Searching films that contain iodine for a chosen electron affinity

The question is which of 12 films that contain iodine reaches an electron affinity of 4.9 eV, to within 0.1 eV. Each candidate is calculated separately with r2SCAN, using GPAW.

Before choosing, we collect what is already known. Earlier calculations provide the band gap for each candidate:

```
candidate	crystal structure	film	band gap (eV)
Au4IN(100)	I-4m2	7.2 Å	0.966
Rb2ICl(110)	P4/mmm	14.6 Å	4.209
BiSeI(010)	Pnma	8.5 Å	2.213
CsBaI3(100)	Pnma	9.1 Å	4.103
CsK2I3(001)	–	12 Å, K at the surface	4.192
Rb2PtI6(111)	Fm-3m	12.9 Å	0.857
CsICl2(10-10)	R-3m	7.2 Å	2.496
CsRb2I3(001)	–	12 Å, Rb at the surface	4.328
Cs2IBr(110)	P4/mmm	15.5 Å	4.372
NaI(110)	rock salt	4.5 Å	4.187
Li3ICl2(110)	I4/mmm	5.5 Å	5.823
Cd2P3I(001)	C2/c	3.7 Å	1.489
```

The choice is guided by earlier results for films that contain iodine. In these, the crystals with a larger band gap mostly have a smaller electron affinity. We start with Au4IN(100), which gives 3.7 eV. The value is short of the target, so a crystal with a smaller band gap comes next. For Rb2PtI6(111), with 0.857 eV, the result is 4.9 eV. This crystal meets the target of 4.9 eV within the tolerance. The search ends here, after two runs.